I wanted to know at which biaxial strain in the (001) plane the volume per atom of In2Ni3Cu3Sb2 (Pmm2) reaches 15.505 Å³, within 0.030 Å³. I answered this with calculations using PBEsol in VASP. The answer has to come from runs at -3.6, -2.4, -1.2 and 0 %, as I cannot run at any other setting.

At 0 %, the first run gives 15.937 Å³.

The current value is too high. From physics, stretching a crystal usually gives it more volume. The next setting is therefore −1.2 %, and there the value is 15.758 Å³.

Taking the last two runs and joining them by a straight line gives about −2.9 % for the target. Running −2.4 %, the closest available, gives 15.599 Å³.

The linear estimate from the last two runs is about −3.1 %. I used −3.6 %, the nearest setting available, and it gives 15.438 Å³.

No available setting meets the target. The results for the neighbouring settings −3.6 % and −2.4 % enclose 15.505 Å³, yet both fall outside the tolerance. I list −3.6 % as the closest, with 15.438 Å³, and linear interpolation between the two gives about −3.1 %.